Using PET-OMAD-S in UPET, we calculate the maximum zone-centre phonon frequency without LO shift of 8 crystals that contain sulfur one by one until we find a value within 10 cm⁻¹ of 234 cm⁻¹. The table below lists the volume per atom of each candidate, taken from earlier calculations.

| candidate | volume per atom (Å³) |
|---|---|
| Ge3Te2S (P-3m1) | 23.4 |
| InAgS2 (I-42d) | 23.9 |
| HfSnS4 (P2_1) | 21.1 |
| Nb3Cu2TeS6 (Amm2) | 18.3 |
| CoAsS (P2_13) | 13.9 |
| ScPS2 (C2/c) | 19.0 |
| WSiS5 (I4mm) | 28.8 |
| HfSO (P2_13) | 14.9 |

We rely on a trend seen earlier for crystals that contain sulfur: where the volume per atom is larger, the maximum zone-centre phonon frequency without LO shift is mostly lower. This helps decide which candidate comes next.

1. Starting with ScPS2, we obtain 382 cm⁻¹.
2. To bring the value down toward the target, we try a larger volume per atom. Ge3Te2S, at 23.4 Å³, gives 189 cm⁻¹.
3. A straight line through the last two results suggests a volume per atom near 22.4 Å³. HfSnS4, at 21.1 Å³, is the nearest remaining candidate and yields 376 cm⁻¹.

The search ends without a result. Its guiding rule points to a volume per atom in the range 21.1 Å³ to 23.4 Å³, but the list of untried candidates contains nothing in that range. For reference, the closest value obtained was 189 cm⁻¹, for Ge3Te2S.